Finding the share of Ir replaced by Ru at which Ir (fcc) reaches a target lattice parameter a

Using PBE in VASP, we searched for the share of Ir replaced by Ru at which the lattice parameter a of Ir (fcc) equalled 3.8365 Å within 0.0030 Å. The available settings were 0, 25, 50, 75 and 100 %, and no calculations were made between or beyond them.

A first run was made at 75 %. It gave 3.8228 Å.

The value was too low. Since one run could not tell us the direction, we tried 50 % next and obtained 3.8383 Å. The value was within the tolerance of the target, which ended the search.